Exercise: screening films with (001) faces that contain boron for a target maximum atomic spin moment

Our target is a maximum atomic spin moment of 1.629 μB, with a tolerance of 0.050 μB. The candidates are 11 films with (001) faces that contain boron. We compute their maximum atomic spin moments one by one with PBEsol in GPAW 26.7.0. The table lists the density of states near the Fermi level of each candidate. These values come from earlier calculations.

| candidate | crystal structure | film | DOS within 0.2 eV of the Fermi level (states/eV per atom) |
|---|---|---|---|
| Fe3NiB4(001) | – | 8 Å, Ni at the surface | 0.682 |
| Fe3CoB4(001) | – | 8 Å, Co at the surface | 0.703 |
| MnCoMoB4(001) | – | 12 Å, Mn at the surface | 0.415 |
| Ta2FeNiB4(001) | – | 8 Å, Fe at the surface | 0.478 |
| Fe2MoB4(001) | Immm | 18.8 Å | 0.511 |
| FeB4(001) | Pnnm | 9.0 Å | 0.259 |
| CrB(001) | Cmcm | 4.3 Å | 0.753 |
| FeCoMoB4(001) | – | 12 Å, Fe at the surface | 0.354 |
| MnFe3B4(001) | – | 8 Å, Mn at the surface | 0.642 |
| FeB(001) | Cmcm | 4.4 Å | 0.859 |
| MnB(001) | Pnma | 6.1 Å | 0.766 |

Among films with (001) faces that contain boron, a higher density of states near the Fermi level mostly goes with a larger maximum atomic spin moment. This is known from earlier results. It helps us choose the next candidate.

1. We start with MnFe3B4(001). The calculation gives 2.513 μB.
2. This is too high. So we choose a crystal with a lower density of states near the Fermi level: FeCoMoB4(001), with 0.354 states/eV per atom. It gives 1.536 μB.
3. From the last two points, a straight line predicts a density of states near the Fermi level of roughly 0.381 states/eV per atom. The nearest remaining crystal is MnCoMoB4(001), with 0.415 states/eV per atom. It yields 1.028 μB.
4. With MnCoMoB4(001), the search took a step backwards. The density of states near the Fermi level is evidently not the only influence. We keep searching. We are below the target. We therefore move to a higher density of states near the Fermi level. The candidate Fe2MoB4(001) has 0.511 states/eV per atom and gives 1.622 μB.

The tolerance is met. We have found the crystal after four runs.